I look among 11 crystals of space group I-42d that contain arsenic for one with a lattice parameter a of 5.70 Å within 0.03 Å, calculating each candidate in turn with PET-MAD-S 1.6 in UPET. The mean atomic mass of each candidate is already known and is listed below.

| candidate | mean atomic mass (u) |
|---|---|
| BeSnAs2 | 69.4 |
| ZnGeAs2 | 72.0 |
| CuAsN2 | 41.6 |
| MgSiAs2 | 50.6 |
| AlInAs2 | 72.9 |
| CdSnAs2 | 95.2 |
| In2AsP | 83.9 |
| ZnSiAs2 | 60.8 |
| SiSnAs2 | 74.2 |
| MgGeAs2 | 61.7 |
| BeGeAs2 | 57.9 |

Among crystals of space group I-42d that contain arsenic, those with a higher mean atomic mass have mostly shown a larger lattice parameter a in earlier results. I relied on this when selecting candidates.

For BeGeAs2, the first candidate, I get 5.41 Å. That is too low, so I take a crystal with a higher mean atomic mass next: BeSnAs2, with 69.4 u. It gives 5.61 Å. A linear estimate gives a mean atomic mass of about 74.6 u. The nearest remaining candidate is SiSnAs2 with 74.2 u, and its result is 6.79 Å. A straight line through the last two results puts the target at a mean atomic mass of about 69.8 u. Of the remaining candidates, ZnGeAs2 comes nearest (72.0 u), and it gives 5.68 Å. With this result, the search is complete. This is the crystal I was after.